Among 11 crystals of space group P-6 that contain germanium, which one has a transverse speed of sound of 2.14 km/s, within 0.03 km/s? We calculate the transverse speed of sound one candidate at a time with SevenNet-l3i5 in SevenNet 0.13.0.

For every candidate the mean atomic mass is already known, and here it is:

| candidate | mean atomic mass (u) |
|---|---|
| Zr3Co3Si2Ge | 64 |
| Ni3Pd3Si2Ge | 69 |
| Hf3Co3SiGe2 | 98 |
| Ti3Co3SiGe2 | 55 |
| Hf3Co3Si2Ge | 93 |
| Nb3Co3Si2Ge | 65 |
| Fe3Rh3SiGe2 | 72 |
| Zr3Co3SiGe2 | 69 |
| Ge3Sn3N8 | 49 |
| Fe3Rh3Si2Ge | 67 |
| Ta3Co3SiGe2 | 99 |

We lean on earlier results for crystals of space group P-6 that contain germanium here, which show that those with a higher mean atomic mass mostly have a lower transverse speed of sound.

Beginning with Zr3Co3Si2Ge, we get a transverse speed of sound of 2.86 km/s. The result is too high, so a crystal with a higher mean atomic mass comes next: Hf3Co3SiGe2, with a mean atomic mass of 98 u. It gives 2.29 km/s. We're above the target, so we pick Ta3Co3SiGe2, whose mean atomic mass of 99 u is higher. That gives 2.13 km/s. That settles it: this crystal is the one we were looking for.